The aim was a volume per atom of 13.88 Å³ for La2MgO4 (I4/mmm), to within 0.01 Å³, by adjusting the strain along [110] under uniaxial stress. The calculations used PBE in Quantum ESPRESSO 7.5. Runs are possible at 0, +0.8, +1.6 and +2.4 % and at no other settings.

At 0 %, the calculation gives 13.85 Å³. At this point the result is too low. It is known that stretching a crystal usually gives it more volume, so the search moves to +1.6 %. This gives 13.96 Å³. Linearly, the target would be reached at about +0.44 %. The nearest setting available is +0.8 %, and it yields 13.90 Å³. The target of 13.88 Å³ falls between the results obtained at the neighbouring settings 0 % and +0.8 %. Neither is within the tolerance, so no setting is found. The closest result is the one for +0.8 %, namely 13.90 Å³. A linear estimate between the two points gives about +0.48 %.